The biaxial strain in the (100) plane at which Cd2SnSe3 (I4/mmm) reaches a set mean nearest-neighbour distance

The mean nearest-neighbour distance of Cd2SnSe3 (I4/mmm) depends on the biaxial strain in the (100) plane. The aim is a value of 2.799 Å, within 0.005 Å. The runs use PBE in VASP. Calculations are available only at -2.4, -1.2, 0, +1.2 and +2.4 %.

A first calculation at 0 % yields 2.862 Å. A result that is too high calls for a change of setting. The change is chosen because stretching a crystal usually moves its atoms apart. -2.4 % is taken next. It yields 2.802 Å. The target of 2.799 Å is reached within the tolerance. The search ends after two runs.